Crystals of four elements with a given maximum zone-centre phonon frequency without LO shift

The search seeks, among 15 crystals of four elements, one with a maximum zone-centre phonon frequency without LO shift of 564.5 cm⁻¹ to within 40.0 cm⁻¹, calculating each candidate in turn with SevenNet-l3i5+D3(BJ) in SevenNet.

From earlier calculations, the candidates have the following bulk moduli.

```
candidate           bulk modulus (GPa)
Mg2GeSnO6 (R3)                  177.24
ZnGaTlO4 (R3m)                  147.56
Al4SbAs2P (Amm2)                 64.35
Bi2Sb2Te5Se (Pm)                 36.49
Sr2SiCO6 (R32)                   59.23
MgZnH4O4 (C2/m)                  59.64
Hf2PS2Cl (Pm)                    37.27
AlCu2BSe4 (I-4)                  72.75
Ba3HfTi2O9 (Amm2)               128.10
CdAg2GeSe4 (I-42m)               52.21
Sr2ScBiO6 (P4/mmm)              125.08
TaAlPb2O6 (P4/mmm)              179.17
AlGa2As3N6 (Cm)                  94.19
Li2CdGeSe4 (I-42m)               39.10
AlGaIn6N8 (Pm)                  140.54
```

For crystals of four elements, earlier results indicate that the maximum zone-centre phonon frequency without LO shift mostly rises with the bulk modulus: a higher bulk modulus usually means a higher maximum zone-centre phonon frequency without LO shift. This informs the selection. Calculation begins with Sr2ScBiO6, whose maximum zone-centre phonon frequency without LO shift is 658.1 cm⁻¹. To lower the result, AlGa2As3N6, with a lower bulk modulus of 94.19 GPa, is calculated next: 823.8 cm⁻¹. The value for AlGa2As3N6 runs against the expected trend, and bulk modulus alone does not determine the outcome. To lower the result, AlCu2BSe4, with a lower bulk modulus of 72.75 GPa, is calculated next: 559.7 cm⁻¹. The search ends here, as this crystal fulfils the requirement.